At which pressure does the lattice parameter c of ScGaO3 (R32) reach 13.705 Å, within 0.020 Å? Calculations with PET-OMAD-S in UPET answer this. A run can be set up at 0, 4, 8 and 16 GPa, but not at any other setting.

A first run at 0 GPa gives 13.935 Å.

So far the result is too high. It is known that pressure usually shortens the lattice parameters. This points to 4 GPa as the next setting, which gives 13.811 Å.

A linear estimate from the last two runs points to about 7.4 GPa. The closest setting on offer is 8 GPa. It gives 13.695 Å.

That lies within the tolerance around the target of 13.705 Å. The search stops here.

The following table gives each run in sequence, from first to last.

| pressure (GPa) | c (Å) |
|---|---|
| 0 | 13.935 |
| 4 | 13.811 |
| 8 | 13.695 |